## Tuning the longitudinal speed of sound of Si (diamond) by share of Si replaced by Ge

The question here is which share of Si replaced by Ge gives Si (diamond) a longitudinal speed of sound of 8.785 km/s, within 0.200 km/s, and we settled it with PBEsol calculations in GPAW 26.7.0. The available runs are restricted to 0, 25, 50 and 75 %, and intermediate settings were not computed.

The search began at 25 %, where the value is 7.275 km/s.
The value is below the target, but a single run gives no direction, so we tried 50 % next and obtained 6.348 km/s.
Moving the wrong way, the result called for a run on the other side, at 0 %, which yields 8.701 km/s.
With this the target of 8.785 km/s is met within the tolerance, and the search is complete.

Taken together, the runs described above are shown in the table below in the sequence in which they were done.

```
share replaced (%),longitudinal speed of sound (km/s)
25,7.275
50,6.348
0,8.701
```